For GaIn3O6 (R3), the share of In replaced by Bi is varied until the lattice parameter a reaches 5.439 Å within 0.020 Å, with each run calculated by WC in SIESTA. At settings other than 0, 33.3, 66.7 and 100 %, no runs could be done.

The first run, at 100 %, gives 5.884 Å. With the first run at the limit of the range and its value too high, only the settings on the far side were left to try. 66.7 % came next and gave 5.728 Å. A straight line through the last two runs reaches the target at about 5 %. The nearest available setting is 0 %, which gives 5.434 Å. This is within the tolerance, so the search ended after three runs.